# Matching a chosen band gap within a set of crystals of four elements

We calculate the band gap of 14 crystals of four elements with LDA in Quantum ESPRESSO 7.5, one candidate at a time, until one comes within 0.100 eV of 4.198 eV. The structures used here were relaxed beforehand with PBEsol.

We already have the mean atomic mass of all candidates. Here it is:

| candidate | mean atomic mass (u) |
|---|---|
| Cs6CuAuO2 (P-6m2) | 109 |
| HfTiPb2O6 (P4mm) | 74 |
| LaYAl2O6 (I-42m) | 38 |
| PdPtTeSe (Pmm2) | 127 |
| MgCdB4H16 (Cmm2) | 9 |
| HfTaPb2O6 (P4/mmm) | 87 |
| NaLiAs2Se4 (Cm) | 62 |
| Ni6PtIrSi8 (Pm) | 60 |
| CuPd5As2P2 (Fmm2) | 81 |
| HfTiSiC (R3m) | 67 |
| Cs2SrV4O12 (P4/mmm) | 39 |
| BaZrFe2O6 (P4/mmm) | 44 |
| Y2TaNbO8 (P1) | 48 |
| Sr2HfTiO6 (I4/m) | 50 |

Among crystals of four elements, a higher mean atomic mass has mostly gone with a smaller band gap in earlier results, and the search uses this to choose candidates. First up is Cs6CuAuO2. The calculation gives a band gap of 1.493 eV. Below target. Going to a lower mean atomic mass, we calculate Ni6PtIrSi8 (60 u) and get 0.000 eV. For Ni6PtIrSi8, the value went the wrong way despite the rule of thumb. The mean atomic mass does not tell the whole story. Since we fell short, the next choice is MgCdB4H16, with a lower mean atomic mass of 9 u. Its result is 4.223 eV. Since the value is within the tolerance, this is the crystal the search was meant to find.